For MgZn5O6 (R3), we search for the pressure at which the volume per atom equals 12.23 Å³ within 0.04 Å³. All runs use PBE in Quantum ESPRESSO. Runs are possible at 0, 2, 4 and 6 GPa, and at no other setting.

The first run, at 2 GPa, gives 12.11 Å³.

The current result is too low. We use the fact that pressure lowers the volume per atom and choose 0 GPa as the next setting. This run gives 12.30 Å³.

Neither 0 GPa nor 2 GPa gives a result within the tolerance, although the target 12.23 Å³ lies between them and no setting exists in between. The best available choice is 0 GPa, with 12.30 Å³. A linear estimate puts the target near 0.7 GPa.